# Identifying a crystal with a target band gap among crystals of space group C2

We sought, among 10 crystals of space group C2, a crystal with a band gap of 3.57 eV to within 0.10 eV. Candidates were calculated one after another with mBJ using VASP 6.6.1. These calculations were performed on structures relaxed earlier with r2SCAN. The candidates and their previously known mean atomic mass are as follows.

| candidate | mean atomic mass (u) |
|---|---|
| SnC3O8 | 23.6 |
| Sn2TeS3 | 76.9 |
| Y3Sc3Ta2O14 | 44.9 |
| Cs2GePbO4 | 76.2 |
| HfWO5 | 63.2 |
| LaYSi2O7 | 36.0 |
| Pb3As2O8 | 69.2 |
| Si2CO6 | 18.2 |
| Cu2Ag4AsPSe8 | 81.0 |
| GaIn3Hg2Se8 | 103.4 |

Among crystals of space group C2, a higher mean atomic mass has mostly been found together with a smaller band gap in earlier results, and the selection of candidates was guided accordingly.

The calculation for Y3Sc3Ta2O14, taken first, gives 4.70 eV.

With the value above the target, the search moved to HfWO5, a crystal with a higher mean atomic mass (63.2 u), which gives 3.50 eV.

With the tolerance met, this crystal is identified as the one sought.